The electron affinity of 13 single layers is to be calculated with WC in Quantum ESPRESSO 7.5, one candidate at a time, until one meets 4.718 eV within 0.050 eV. Before these calculations, the structures had been relaxed with r2SCAN. The candidates and their band gaps, known from earlier calculations, are listed below.

```
candidate,band gap (eV)
MnBi2Te4,0.714
ZnBr2,3.429
PbBi2Te4,0.949
BiSb3Te3Se3,0.476
WMoTe3S,1.019
CdBi2Te4,0.761
In2Ge2S5,0.653
BiSbSe3,0.563
BiSbTe3,0.675
Sc2Ge2S5,0.943
Ge2Bi2S5,0.661
Ge2Sb2S5,0.555
Bi2Sb2Te3Se3,0.361
```

Previous results for single layers suggest that their electron affinity mostly falls as the band gap rises, being smaller where the band gap is larger. This relation guided which candidates were tried.

Starting with CdBi2Te4, the calculated electron affinity is 4.510 eV.

Since the result lies below the target, we turn to a crystal with a smaller band gap, namely BiSb3Te3Se3 (0.476 eV), which yields 4.739 eV.

The search thus ends with this crystal as the one that was sought.